The search concerned H5SeC9ClO (P-1): at which pressure would its band gap be 2.411 eV, within 0.030 eV? It was carried out with DD-RSH-CAM in the unnamed code. The crystal structures had been relaxed beforehand with r2SCAN+D3(BJ). No settings other than 0, 1, 2 and 4 GPa could be used for the runs.

The search began at 0 GPa, where the value came out at 2.754 eV.

The first run used the extreme setting at one end of the available range, and its value was already too high. Only settings on one side of it could therefore bring the value down, and the next run used 1 GPa, which gave 2.553 eV.

By a linear estimate through the last two points, the target lay at about 1.7 GPa. At 2 GPa, the nearest setting that could be used, the result was 2.410 eV.

This result met the target of 2.411 eV within the tolerance, which ended the search after three runs.

The runs described above are listed in the table below in the order in which they were carried out.

| pressure (GPa) | band gap (eV) |
|---|---|
| 0 | 2.754 |
| 1 | 2.553 |
| 2 | 2.410 |